We seek the biaxial strain in the (10-10) plane at which AlN (wurtzite) has a band gap of 6.076 eV, to within 0.010 eV. The band gap is calculated with TASK using GPAW 26.7.0. The geometries used here come from an earlier relaxation with r2SCAN. Consider only -3.6, -2.4, -1.2 and 0 %, since runs at any other setting are not possible here.

A first calculation at 0 % gives 5.874 eV. The first value is too low, and it was obtained at an end of the range. Only one direction is left. Setting -2.4 % gives 6.043 eV. The last step went the right way but not far enough. The next run is at -3.6 %, further on, and gives 6.098 eV. No available setting meets the tolerance. The target 6.076 eV falls between the results for -3.6 % and -2.4 %, which are adjacent settings. The closest result is 6.098 eV, at -3.6 %. A straight line between the two results gives about -3.1 % for the target.